Finding the pressure that gives ZrHfS4 (P-3m1) the wanted density

The task is to find the pressure that brings the density of ZrHfS4 (P-3m1) to 5.513 g/cm³, within 0.020 g/cm³, using LDA in ABINIT 10.8.3. Here the choice is fixed in advance: a run is possible at 0, 1, 2 and 4 GPa and at no other setting.

We start at 0 GPa and get 5.275 g/cm³. So far the result is too low. We know that pressure raises the density. That points us to 2 GPa, which comes out at 5.525 g/cm³. Close enough to 5.513 g/cm³, and the search ends after two runs. To get exactly 5.513 g/cm³, interpolation between the runs suggests about 1.90 GPa.